## The volume per atom of Mo2TeSe3 (P3m1) as a function of biaxial strain in the (0001) plane

We want to find the biaxial strain in the (0001) plane at which Mo2TeSe3 (P3m1) has a volume per atom of 21.603 Å³, to within 0.080 Å³. The calculations use PBE+D3(BJ) in VASP. In this set of calculations, runs are possible at -2.4, -1.2, 0, +1.2 and +2.4 % and nowhere in between.

We start at 0 % and get 20.764 Å³. So far the result is too low. We know that stretching a crystal usually gives it more volume. That points us to +1.2 %, and this run gives 21.160 Å³.

Drawing a straight line through the last two results, we expect the target at about +2.5 %. At +2.4 %, the nearest setting we can use, the result is 21.557 Å³. This lands close enough to 21.603 Å³, and we stop.